Matching a wanted ionisation energy within films that contain magnesium: a computational search

We search 10 films that contain magnesium for one with an ionisation energy of 6.46 eV (to within 0.05 eV), calculating candidates one by one with WC in GPAW 26.7.0. Before the calculations, the structures were relaxed using r2SCAN.

For each candidate, the band gap is already known from earlier calculations:

```
candidate	crystal structure	film	band gap (eV)
MgHg2Te3(100)	I-4m2	9.2 Å	1.02
MgS(10-10)	wurtzite	10.5 Å	3.10
MgGeO3(001)	Pnma	5.0 Å	2.33
MgS2(11-20)	R-3m	9.8 Å	1.03
MgZnO2(010)	Pmc2_1	16.8 Å	1.66
MgPbSe2(11-20)	R-3m	8.1 Å	1.72
MgHg2S3(11-20)	P3m1	8.2 Å	1.36
MgHgTeSe(11-20)	R3m	8.9 Å	1.47
MgBeHgS3(11-20)	P3m1	7.7 Å	1.91
Mg2Ge(111)	antifluorite	14.7 Å	0.33
```

Earlier results for films that contain magnesium show that those with a larger band gap mostly have a higher ionisation energy, which guides our choice among them.

1. Our first calculation, for Mg2Ge(111), yields 3.21 eV.
2. The value is too low, and MgS(10-10), having a larger band gap of 3.10 eV, is therefore examined. It gives 6.43 eV.

The search ends here, since this crystal is the one that matches 6.46 eV.